Which pressure gives MgS (P6_3mc) a minimum direct gap of 3.52 eV, within 0.02 eV? We find out by calculation with WC in GPAW. These calculations use structures that were relaxed with PBEsol. Runs are available only at 0, 1.5, 3, 4.5 and 6 GPa.

We begin at 0 GPa. The result is 3.30 eV.

The first run used an extreme setting. Its value is too low. Only settings on one side remain. The next run uses 1.5 GPa. It gives 3.42 eV.

By a linear estimate, the target lies at about 2.8 GPa. The nearest setting available is 3 GPa, which yields 3.53 eV.

The target is reached at 3 GPa, with 3.53 eV. This took three runs.